**Search for a specified maximum zone-centre phonon frequency without LO shift in crystals of space group Pm-3**

This section identifies which of 10 crystals of space group Pm-3 reaches a maximum zone-centre phonon frequency without LO shift of 176 cm⁻¹ to within 2 cm⁻¹. Each candidate is calculated in turn with SevenNet-0 in SevenNet. The candidates and their known mean atomic mass are as follows.

```
candidate  mean atomic mass (u)
V6SnPb                       79
Zr6ZnCu                      85
Zr6ZnPd                      90
V6SnSb                       68
Nb6GaPt                     103
Zr6ZnCo                      84
Nb6GaPb                     104
Zr6ZnPt                     101
V6GeSn                       62
AlPtMo6                     100
```

Earlier results for crystals of space group Pm-3 link a higher mean atomic mass to a lower maximum zone-centre phonon frequency without LO shift in most cases, and the candidates are chosen accordingly. We start with V6SnPb, which gives 215 cm⁻¹. Being above the target, the result calls for a higher mean atomic mass. The next candidate, AlPtMo6 at 100 u, gives 256 cm⁻¹. The result for AlPtMo6 moved away from the target, against the rule of thumb, so the mean atomic mass is not the only factor. The search continues. Being above the target, the result calls for a higher mean atomic mass. The next candidate, Nb6GaPb at 104 u, gives 176 cm⁻¹. The search is thus complete after three runs, with this crystal as the result.